Among 13 crystals of space group C2/m, a crystal with a formation energy of -0.963 eV/atom is sought, with a tolerance of 0.100 eV/atom. Each candidate is calculated in turn, using LDA in VASP 6.6.1.

For each candidate, the mean nearest-neighbour distance is available from earlier calculations. The table that follows gives these values.

| candidate | mean nearest-neighbour distance (Å) |
|---|---|
| MgHgPd2O4 | 1.9412 |
| Ir3RuO8 | 1.9406 |
| TaNbV2O8 | 1.9550 |
| GeSn3Se2S6 | 2.4993 |
| Fe7Ni | 2.3721 |
| Fe2Ni3 | 2.4222 |
| Sc2AlGa3N6 | 2.0747 |
| Li2CuO2 | 1.8653 |
| CoNi3Si8 | 2.2892 |
| VMo3N2 | 2.0240 |
| Ni2Pt2W | 2.5674 |
| La2LuAlO6 | 2.0176 |
| RuWSi4 | 2.5496 |

Earlier results for crystals of space group C2/m point to a relation between mean nearest-neighbour distance and formation energy. A larger mean nearest-neighbour distance mostly comes with a higher formation energy. The search is guided by this relation. The first calculation is for VMo3N2. It yields a formation energy of -0.743 eV/atom. Since the result is too high, MgHgPd2O4 is chosen next for its smaller mean nearest-neighbour distance of 1.9412 Å. It yields -1.002 eV/atom. This value is within the tolerance. The search thus ends after two runs with this crystal.